To find the biaxial strain in the (0001) plane that brings the mean nearest-neighbour distance of LaMg2Te3F (P-6m2) to 2.84 Å (within 0.01 Å), a series of PBEsol calculations was run in VASP 6.6.1. Only the following settings can be checked: 0, +0.8, +1.6 and +2.4 %.

Starting at 0 % yields 2.80 Å. So far the value is too low, and stretching a crystal usually moves its atoms apart. On that basis +0.8 % is next. Outcome: 2.81 Å. Right direction, but short of the target. Going on to +1.6 % gives 2.82 Å. Continuing in the same direction to +2.4 % yields 2.84 Å. This lies within tolerance of the target of 2.84 Å, and the search ends after four runs.